## Matching a desired density across crystals that contain chlorine

To find which of 12 crystals that contain chlorine reaches a density of 3.83 g/cm³ within 0.10 g/cm³, the candidates are calculated one after another with UPET at the PET-MAD-S 1.6 level.

Listed below is the known mean atomic mass of each candidate crystal.

| candidate | structure | mean atomic mass (u) |
|---|---|---|
| Cs2LiLaCl6 | P4/mmm | 62.4 |
| Ca2ClF3 | R3m | 28.8 |
| Cs2ClF | R-3m | 80.1 |
| CsRbPb2Cl6 | P4/mmm | 84.5 |
| K2CdCl2F2 | I4/mmm | 42.8 |
| Ag2ICl | P3m1 | 94.5 |
| Zn3Sb2S2Cl8 | C2/m | 52.5 |
| KAl2TlCl8 | Cmmm | 48.4 |
| RbK3Cl2F2 | Pm | 39.0 |
| TlPbI2Cl | P4/mmm | 140.2 |
| CsK2NaCl4 | Amm2 | 47.0 |
| K2PdCl4 | P4/mmm | 46.6 |

Since earlier results for crystals that contain chlorine show that those with a higher mean atomic mass mostly have a higher density, the mean atomic mass of each candidate offered a guide to where its density would lie.

The first calculation, for Ca2ClF3, returns 2.85 g/cm³. Since the target is undershot, the next candidate is Cs2LiLaCl6, whose mean atomic mass is higher at 62.4 u, and it returns 3.29 g/cm³. A straight line through the last two results puts the target at a mean atomic mass of about 103.6 u. Of the remaining candidates, Ag2ICl comes nearest with 94.5 u, and it gives 5.05 g/cm³. Joining the last two results by a straight line suggests a mean atomic mass near 72.2 u. The nearest remaining candidate is Cs2ClF, with 80.1 u, for which the result is 3.92 g/cm³. This crystal is therefore the one that was sought, and the search ended there.